The aim is to identify, among 12 crystals of three elements, a crystal whose formation energy is -1.3493 eV/atom within 0.0600 eV/atom. Calculations with PBE+D3(BJ) in CP2K are performed on one candidate at a time.

Each candidate's mean atomic mass has been determined previously and is shown below.

```
candidate  structure  mean atomic mass (u)
CdSnO2          Amm2                 65.78
Cu2TeSe         P3m1                 83.42
HgBiO2      P6_3/mmc                110.39
AlSbO4        P3_221                 35.46
SiGeO4            C2                 27.45
BaMg2Sb2       P-3m1                 85.89
GaIn3P4         Amm2                 67.26
Ca2Hg3Sn        R-3m                133.44
GaAgTe2         Ama2                108.20
Sr2IN           R-3m                 79.04
RbAgBr2        P-3m1                 88.29
LaAlTe3        I-4m2                109.74
```

Among crystals of three elements, previous calculations indicate that a higher mean atomic mass generally accompanies a higher formation energy. The search is directed accordingly.

The initial candidate, HgBiO2, gives a value of -0.6024 eV/atom. As the result is too high, Sr2IN is chosen next, its mean atomic mass of 79.04 u being lower. It produces -1.3261 eV/atom. This crystal is therefore the one sought, and the search concludes.